### Searching crystals that contain titanium for a wanted density of states near the Fermi level

Which of these 14 crystals that contain titanium has a density of states near the Fermi level of 0.58 states/eV per atom, within 0.02 states/eV per atom? I answered this with rev-vdW-DF2 calculations in CP2K 2026.2, one candidate after another. The crystal structures were relaxed beforehand with PBE, not with the method used here. I already have the mean atomic mass for all candidates, as follows.

```
candidate   structure  mean atomic mass (u)
ZrHf2Ti2N5         Cm                  61.4
TiNbAlRu        F-43m                  67.2
Ti2Pd3           Cmcm                  83.0
Hf2Ti2CN3        R-3m                  63.3
HfTi3Si3Ge         Pm                  59.9
Ti2SiGe3           C2                  57.0
Ti4MoC5          R-3m                  34.7
TiSi2            Cmcm                  34.7
HfTiN2           Pmmn                  63.6
Ti2BrN           Pmm2                  47.4
HfTi2N3          Immm                  52.7
Zr3Ti2N5         C2/m                  43.9
TiNb2CN2         I4mm                  45.6
TiTaSi2          R-3m                  71.2
```

I rely on a trend seen in earlier results for crystals that contain titanium: those with a higher mean atomic mass mostly have a higher density of states near the Fermi level.

The first candidate is TiSi2, and its density of states near the Fermi level comes out as 0.27 states/eV per atom. To bring the value up I go to a higher mean atomic mass: Ti2BrN at 47.4 u gives 0.58 states/eV per atom. I stop at Ti2BrN, which gives 0.58 states/eV per atom, close enough to 0.58 states/eV per atom. I needed two runs.